### WMo3Se8 (Pmm2): the biaxial strain in the (010) plane that gives a chosen minimum direct gap

This section asks which biaxial strain in the (010) plane gives WMo3Se8 (Pmm2) a minimum direct gap of 0.93 eV, within 0.02 eV, and answers it with rev-vdW-DF2 calculations in CP2K. Calculations can be done at -3.6, -2.4, -1.2 and 0 % and at no other setting.

The first run, at 0 %, gives 1.13 eV. A value that is too high at the outermost setting leaves a single direction open. The search therefore continues with -2.4 % and obtains 0.98 eV. A straight line through the last two runs reaches the target at about -3.2 %. The nearest setting available is -3.6 %, which gives 0.90 eV. The search ends without a setting within the tolerance. Between -3.6 % and -2.4 %, which are adjacent, the result crosses 0.93 eV, and -3.6 % comes closest with 0.90 eV. Interpolating linearly between them gives roughly -3.1 %.

All runs described in this section are collected in the following table in the order they were carried out.

```
strain (%)	minimum direct gap (eV)
0	1.13
-2.4	0.98
-3.6	0.90
```